### Determination of the strain along [100] under uniaxial stress that sets the band gap of Ga3B3AsN5 (Cm)

This section determines the strain along [100] under uniaxial stress for which Ga3B3AsN5 (Cm) has a band gap of 0.413 eV, with a tolerance of 0.007 eV. The calculations were done with VASP at the PBEsol level. Only the settings 0, +0.8, +1.6 and +2.4 % can be run.

The first run, at 0 %, gives 0.565 eV. The first run used a setting at one end of the range, and its result was too high. Only settings on one side of it remain, so +1.6 % is run next. It gives 0.467 eV.

A linear estimate from the last two points puts the target near +2.48 %. The run at +2.4 %, the closest available setting, gives 0.415 eV. The deviation from the target is within the tolerance, which ends the search.